## Finding the biaxial strain in the (100) plane that gives ReW (Cmmm) the wanted Fermi velocity

Let's find, for ReW (Cmmm), the biaxial strain in the (100) plane at which the Fermi velocity is 7.604 ×10⁵ m/s, allowing 0.030 ×10⁵ m/s either way. The calculations are done with r2SCAN in GPAW 26.7.0. Here the choice is fixed in advance: a run is possible at -2, -1, 0, +1 and +2 % and at no other setting.

First we try 0 %, which gives 7.429 ×10⁵ m/s. This falls short of the target. One result alone doesn't tell us which way to go, so a second run at -2 % follows and gives 7.695 ×10⁵ m/s. From a linear estimate based on the last two runs, the target should be near -1.3 %, so the next run is at -1 %, the nearest available, giving 7.607 ×10⁵ m/s. Close enough to 7.604 ×10⁵ m/s, and the search ends after three runs.

Below is every run from the steps above, kept in the order they happened.

| strain (%) | mean Fermi velocity (×10⁵ m/s) |
|---|---|
| 0 | 7.429 |
| -2 | 7.695 |
| -1 | 7.607 |